The aim is to find the isotropic strain at which the volume per atom of ScAl3 (Cu3Au type) reaches 16.45 Å³, within 0.08 Å³. This is determined by calculations with PBE in the unnamed plane-wave code. Calculations are available only at the following settings: -3, -2.4, -1.8, -1.2, -0.6 and 0 %.

At 0 %, the first run yields 17.31 Å³.

It is known that a stretched lattice has more volume per atom. As the value was too high, the search moved to -1.8 %, and the result was 16.40 Å³. This lies within the tolerance of the target value, and the search ends here.